**Identification of a crystal with a specified effective hole mass among crystals that contain tin**

This search concerns 12 crystals that contain tin, of which one with an effective hole mass within 0.100 mₑ of 1.882 mₑ is to be found. Each candidate is evaluated separately in GPAW with local orbitals with PBEsol. The crystal structures used here had previously been relaxed with r2SCAN.

The table below lists the band gap of the candidates, as determined in earlier calculations.

\begin{tabular}{lrr}
\hline
candidate & structure & band gap (eV) \\
\hline
Si3SnSe7S & P1 & 1.85 \\
Si2GeSnO8 & C2 & 3.42 \\
Zr2SiSnO8 & Imm2 & 2.23 \\
Si2SnCO8 & C2 & 2.96 \\
AlAgSnTe4 & I-4 & 0.65 \\
Li2MgSnSe2S2 & Pc & 2.12 \\
SiGeSn2Se4S4 & C2 & 1.74 \\
ZrGeSn2Se4S4 & C2 & 1.24 \\
ZrHfSn2O8 & P-1 & 2.43 \\
TiSnO3 & I4/m & 1.21 \\
Li2MgSnSe3S & Pc & 1.97 \\
Hf2SiSnO8 & Imm2 & 2.36 \\
\hline
\end{tabular}

In earlier results for crystals that contain tin, the band gap and the effective hole mass mostly rise together: a larger band gap goes with a larger effective hole mass. This trend is used in selecting the next candidate. The search begins with Zr2SiSnO8, giving 1.778 mₑ. To bring the value up, the next pick had a larger band gap. It was Hf2SiSnO8, whose band gap was 2.36 eV, and the result was 1.771 mₑ. The value obtained for Hf2SiSnO8 runs counter to the rule of thumb, indicating that the band gap is not all that matters. The search is therefore continued. Being below the target, the result points to a larger band gap. For ZrHfSn2O8 (band gap 2.43 eV), the calculation gave 1.813 mₑ. The value falls within the tolerance, so the search was stopped at this crystal.